Screening crystals of space group P-4m2 for a target minimum direct gap

The target is a minimum direct gap of 1.88 eV, within 0.20 eV. There are 12 crystals of space group P-4m2 to choose from. Each is calculated in turn with HSE06@PBE in GPAW. All structures come from an earlier relaxation with PBE.

The following table lists the candidates with their mean atomic mass, known beforehand.

| candidate | mean atomic mass (u) |
|---|---|
| GaAl3As4 | 56.3 |
| Cd4Te3S | 108.1 |
| TaAlO4 | 45.3 |
| Al2GaInP4 | 45.3 |
| Zr3HfO8 | 48.3 |
| Zr2HfGeO8 | 46.8 |
| Cd2TeSe | 107.8 |
| LaTaO4 | 64.0 |
| Cs2Pb2I3Cl3 | 116.7 |
| LuAlCdC2 | 67.7 |
| YTaO4 | 55.6 |
| GaInAsP | 72.6 |

We choose candidates using a trend in earlier results for crystals of space group P-4m2. In these, the minimum direct gap is mostly smaller when the mean atomic mass is higher.

For Zr2HfGeO8, the first candidate, the calculated minimum direct gap is 2.27 eV. The value exceeds the target. YTaO4, whose mean atomic mass is higher at 55.6 u, is calculated next. It gives 4.69 eV. The result for YTaO4 went the wrong way. The mean atomic mass is clearly not the only factor. The search goes on. Since the value is too high, we move to a higher mean atomic mass. The candidate is Cd2TeSe (107.8 u), which gives 1.08 eV. Too low. A crystal with a lower mean atomic mass is next. GaInAsP has 72.6 u and gives 0.86 eV. GaInAsP does not follow the rule of thumb. Its result lies further from the target, which shows that the mean atomic mass is not all that counts. The search continues. Since the value is too low, we move to a lower mean atomic mass. The candidate is GaAl3As4 (56.3 u), which gives 1.99 eV. This crystal is the one we looked for. The search ends here.